Search for the biaxial strain in the (001) plane at which LiNbO3 (C2/m) reaches a given band gap

Task: find the biaxial strain in the (001) plane at which the band gap of LiNbO3 (C2/m) reaches 3.58 eV, within 0.01 eV. Each run calculates the band gap with WC in SIESTA 5.4.2. The structures were relaxed beforehand with PBE. Calculations can be run at -1, 0, +1 and +2 % and at no other settings.

Starting at 0 %, the result is 3.55 eV. The result lies below the target, and a single run gives no direction. The run at +2 % gives 3.45 eV.

From a straight line through the last two results, the target lies near −0.6 %. At −1 %, the closest available setting, the result is 3.57 eV. This is within the tolerance, so the search ends.